Which biaxial strain in the (001) plane gives ZrNbW2N4 (Pmm2) a mean nearest-neighbour distance of 2.1557 Å, within 0.0006 Å? We find out by calculation with PBEsol in VASP. Only the settings -1.5, -1, -0.5 and 0 % are open to us.

At 0 %, the first run yields 2.1628 Å. So far the value is too high. We know that stretching a crystal usually moves its atoms apart. The search therefore moves to -1 %. The result is 2.1556 Å. At -1 % the result is 2.1556 Å, close enough to 2.1557 Å. We stop here, after two runs. Exactly 2.1557 Å would correspond to about -0.986 %, interpolated between the runs.